Matching a wanted substitution energy within point defects in crystals that contain oxygen

The question is which of 8 point defects in crystals that contain oxygen has a substitution energy of 2.2 eV. A tolerance of 0.3 eV is allowed. Each candidate is calculated one at a time with r2SCAN in the unnamed code.

The change in volume per atom of every candidate is known from earlier calculations. It is shown below.

```
candidate  crystal structure                      defect  change in volume (%)
ZnSb2O4             P4_2/mbc  Al-doped, cell of 28 atoms                -4.852
CsPH2O4               P2_1/m  Ge-doped, cell of 32 atoms                 6.453
CoPdO2                  R-3m  Cu-doped, cell of 28 atoms                -0.668
IrO2                    Pa-3  Ga-doped, cell of 24 atoms                -0.669
KNbO3                    R3m  Ta-doped, cell of 45 atoms                -0.277
SrTiO3                I4/mcm  Cd-doped, cell of 40 atoms                 2.769
Sc2Ge2O7                C2/m  Sn-doped, cell of 33 atoms                 1.938
MgGeO3                   R-3  Ga-doped, cell of 40 atoms                 1.464
```

The choice rests on earlier results for point defects in crystals that contain oxygen. There, a larger change in volume per atom mostly comes with a higher substitution energy.

Cd-doped SrTiO3 is calculated first. Its substitution energy is 10.8 eV. Too high. The next candidate needs a smaller change in volume per atom. We take Al-doped ZnSb2O4, at -4.852 %. The result is -2.8 eV. Too low. The next candidate needs a larger change in volume per atom. We take Cu-doped CoPdO2, at -0.668 %. The result is 0.1 eV. A straight line through the last two results puts the target at a change in volume per atom of about 2.362 %. Among those left, Sn-doped Sc2Ge2O7 comes nearest, at 1.938 %. It gives 1.1 eV. The search ends without a match. The results so far and the search rule place the wanted crystal at a change in volume per atom between 1.938 % and 2.769 %. None of the untried candidates lies in that range. The closest result is that of Sn-doped Sc2Ge2O7, at 1.1 eV.